# Search among crystals of space group Pnnm for a given maximum zone-centre phonon frequency without LO shift

Among 11 crystals of space group Pnnm, one with a maximum zone-centre phonon frequency without LO shift of 434.4 cm⁻¹, within 10.0 cm⁻¹, is sought. Each candidate gets its own PBEsol calculation in VASP.

Earlier calculations give the volume per atom of every candidate:

| candidate | volume per atom (Å³) |
|---|---|
| AlGaCu2O4 | 10.4 |
| CaI2 | 39.9 |
| OsAs2 | 16.9 |
| OsP2 | 14.6 |
| CaCl2 | 27.3 |
| CaF2 | 15.7 |
| CoTe2 | 20.9 |
| OsSb2 | 21.3 |
| CoSe2 | 16.4 |
| NiAs2 | 16.0 |
| FeP2 | 12.3 |

Guide for the choice: in earlier results for crystals of space group Pnnm, volume per atom and maximum zone-centre phonon frequency without LO shift mostly move in opposite directions, a larger volume per atom with a lower maximum zone-centre phonon frequency without LO shift.

1. Starting with CoSe2: 266.9 cm⁻¹.
2. To raise the result, the next crystal has a smaller volume per atom: AlGaCu2O4, at 10.4 Å³. Its calculation gives 773.3 cm⁻¹.
3. A straight line through the last two results puts the target at a volume per atom of about 14.4 Å³. Of those left, OsP2 comes nearest (14.6 Å³) and gives 539.0 cm⁻¹.
4. Since the value is too high, NiAs2 is tried next for its larger volume per atom of 16.0 Å³. It gives 296.4 cm⁻¹.
5. Since the value is too low, CaF2 is tried next for its smaller volume per atom of 15.7 Å³. It gives 429.5 cm⁻¹.

Close enough to 434.4 cm⁻¹, so this crystal is the one looked for.